Here we search 14 crystals of space group I-4 for a refractive index of 3.1, allowing 0.1. The calculations use PBEsol in the unnamed plane-wave code and treat one candidate at a time. Earlier calculations provide the band gap of every candidate, which we collect here.

<table>
<tr><th>candidate</th><th>band gap (eV)</th></tr>
<tr><td>SiGe5N8</td><td>2.209</td></tr>
<tr><td>Al2CdSe4</td><td>2.038</td></tr>
<tr><td>ZrHf5N8</td><td>1.652</td></tr>
<tr><td>AlGaAg2S4</td><td>1.372</td></tr>
<tr><td>AlAgSiS4</td><td>2.759</td></tr>
<tr><td>LiGeBO4</td><td>4.632</td></tr>
<tr><td>LiAgB2O4</td><td>2.563</td></tr>
<tr><td>ZrHf2TiO8</td><td>3.453</td></tr>
<tr><td>GaPO4</td><td>4.794</td></tr>
<tr><td>LiSiBO4</td><td>6.484</td></tr>
<tr><td>CsAs4F13</td><td>5.321</td></tr>
<tr><td>LiAgB2S4</td><td>1.867</td></tr>
<tr><td>LiAgB2Te4</td><td>1.357</td></tr>
<tr><td>K2GaInS4</td><td>2.179</td></tr>
</table>

The choice is guided by what earlier results show for crystals of space group I-4. Within this group, a larger band gap mostly comes with a lower refractive index.

Our starting candidate is ZrHf2TiO8. Its refractive index turns out to be 2.4. This is too low, so we turn to a crystal with a smaller band gap: LiAgB2Te4, whose band gap is 1.357 eV. It gives 3.1. That matches the target of 3.1, so this is the crystal we wanted, and the search is complete after two runs.